# Adjusting thickness of a hydrogen-capped film with (110) faces to reach a target band gap in SiC (zinc blende)

Calculations at the LDA level in CP2K are used here to find at which thickness of a hydrogen-capped film with (110) faces the band gap of SiC (zinc blende) equals 1.53 eV, within 0.05 eV. All structures come from an earlier relaxation with PBE. The available settings are 6.2, 10.8, 15.5 and 20.1 Å, and runs at settings in between are not possible.

Starting at 6.2 Å, the calculation gives 2.50 eV. Starting from an end setting gave a result that is too high. The search therefore proceeds in the one direction left open, to 10.8 Å, where the result is 1.82 eV.

Not far enough yet. Continuing in the same direction to 20.1 Å gives 1.56 eV. Being within the tolerance, this result concludes the search.